## Screening of crystals that contain lanthanum by Young's modulus

Among 10 crystals that contain lanthanum, a crystal with a Young's modulus of 100 GPa, within 9 GPa, is sought. Calculations with r2SCAN in VASP 6.6.1 are carried out for one candidate after another.

For each candidate, the formation energy had already been calculated. These values are collected in the table below.

```
candidate         structure  formation energy (eV/atom)
KLaZr2O6             P4/mmm                       -3.54
LaCuO3     cubic perovskite                       -2.28
La3Al            Cu3Au type                       -0.22
LaN               rock salt                       -1.59
LaO               rock salt                       -3.12
LaGaO3     cubic perovskite                       -2.97
LaScAl4               F-43m                       -0.48
KLaTi2O6             P4/mmm                       -3.40
LaGe3            Cu3Au type                       -0.39
LaCd              CsCl type                       -0.38
```

The choice was guided by earlier results for crystals that contain lanthanum, in which the Young's modulus is mostly lower where the formation energy is higher.

First, KLaTi2O6 is calculated, giving a Young's modulus of 280 GPa.

The last value lies above the target. Moving to a higher formation energy, LaScAl4 (-0.48 eV/atom) is calculated, and 113 GPa is obtained.

A straight line through the last two results puts the target at a formation energy of about -0.25 eV/atom. Of the remaining candidates, La3Al comes closest (-0.22 eV/atom), and it gives 52 GPa.

A straight line through the last two results puts the target at a formation energy of about -0.42 eV/atom. Of the remaining candidates, LaGe3 comes closest with -0.39 eV/atom, and it gives 104 GPa.

The target of 100 GPa is matched within the tolerance by this crystal, and the search was closed after four runs.